To find which of 9 crystals of space group Cmmm reaches a density of 9.761 g/cm³ (within 0.200 g/cm³), I calculated candidates one after the other using LDA in GPAW.

Each candidate's mean atomic mass was known in advance:

```
candidate  mean atomic mass (u)
VMnO4                        28
Te                          128
Cu3Rh                        73
HfTiO4                       48
NiCu3                        62
TiPbO4                       53
TaNbW2O8                     64
NiPd3Si8                     50
VMoGe4                       73
```

For crystals of space group Cmmm, previous results suggest that the mean atomic mass and the density mostly rise together. Candidates with a higher mean atomic mass should therefore have a higher density, and I chose on that basis. First up was Cu3Rh, with a result of 10.401 g/cm³. That is too high, so the next candidate needed a lower mean atomic mass: TaNbW2O8, with 64 u. It gave 9.660 g/cm³. That matches the target of 9.761 g/cm³, so the search among the crystals ended here after two runs.